At what share of Ge replaced by Hf does the band gap of GeSnN2 (Ima2) reach 1.65 eV, to within 0.05 eV? We answer this with calculations using HSE06@PBE in GPAW 26.7.0. The crystal structures used here had been relaxed beforehand with another method, LDA. Only the settings 0, 25, 50, 75 and 100 % are open to calculation, so the search proceeds over this list alone.

We begin at 100 % and obtain 2.07 eV. The value from the first run, made at an extreme setting, is too high. Because no setting lies further out on that side, the search must turn toward the others, and the next run, with 50 %, gives 1.67 eV. The run at 50 % gives 1.67 eV, which is close enough to 1.65 eV, so the search ends after two runs.